This section follows a search for the pressure that brings the lattice parameter c of SrZrAl2O6 (P4/mmm) to 7.362 Å, with a tolerance of 0.007 Å, based on PBEsol runs in VASP 6.6.1. Runs are available at 0, 3, 6 and 9 GPa and at no other settings, which means the setting in question can only be one of these.

The initial run is made at 6 GPa and gives 7.308 Å.

It is known that pressure usually shortens the lattice parameters. With the current value too low, this pointed the search toward 3 GPa, and the run there gave 7.341 Å.

A straight line through the last two runs reaches the target at about 1.1 GPa, so the nearest available setting, 0 GPa, is taken next and gives 7.378 Å.

No available setting met the tolerance. The target 7.362 Å lies between the results for 0 GPa and 3 GPa, which are neighbours among the settings, but neither came close enough. The nearer of the two is 0 GPa, at 7.378 Å, and a straight line between the two results reaches the target at about 1.3 GPa.